Finding the pressure that gives Co4AsC2Cl (P-6m2) a chosen density

This search uses PET-OMat-S in UPET to find the pressure at which Co4AsC2Cl (P-6m2) reaches a density of 7.31 g/cm³ within 0.02 g/cm³. Keep in mind that the search is limited to the settings 0, 2, 4 and 8 GPa, because runs can only be carried out at these.

The first run, at 0 GPa, gives 6.92 g/cm³. The result so far is too low. Since pressure raises the density, the next setting should lie on the side that corrects this, so we ran 4 GPa, which gave 7.13 g/cm³. The last two runs define a straight line, and it meets the target at about 7.4 GPa. Since 8 GPa is the nearest setting we can use, we run there and find 7.30 g/cm³. This meets the target within the tolerance, and the search stops here. All together, three runs were made.

For reference, all of these runs are collected in the following table, in the order they were carried out.

\begin{tabular}{lr}
\hline
pressure (GPa) & density (g/cm³) \\
\hline
0 & 6.92 \\
4 & 7.13 \\
8 & 7.30 \\
\hline
\end{tabular}